### Which of the crystals that contain copper has the wanted elastic constant C44

Using PET-OMat-S in UPET, I went through 13 crystals that contain copper one at a time to find one with an elastic constant C44 of 17.94 GPa, allowing 3.00 GPa. Values of volume per atom for all candidates were available from earlier calculations, as follows:

| candidate | volume per atom (Å³) |
|---|---|
| Ta3Cu (Cu3Au type) | 16.9 |
| CuPtSn2 (P-3m1) | 20.1 |
| Cu6Br3N (Fm-3m) | 17.5 |
| CrInCuRu (P4mm) | 15.4 |
| MgCuPI (P4/mmm) | 20.8 |
| CuAgRh (P3m1) | 14.6 |
| InCuSn (P3m1) | 21.9 |
| Ga6CuRu (P-6m2) | 16.4 |
| Al2NiCu (P4mm) | 13.0 |
| Ba2CuAuAs2 (P-6m2) | 27.2 |
| Ti2Nb2Cu5Ag (P4mm) | 14.9 |
| Co2CuAg (P-6m2) | 13.0 |
| MnCuAgSiTe4 (I-4) | 29.3 |

Earlier results for crystals that contain copper showed that those with a larger volume per atom mostly had a lower elastic constant C44, so I used that to guide the choice.

First I calculated CuPtSn2. Its elastic constant C44 was 37.99 GPa. That was too high, so I took a crystal with a larger volume per atom next: InCuSn, with a volume per atom of 21.9 Å³. It gave 17.17 GPa. With this crystal inside the tolerance, the search was complete after two runs.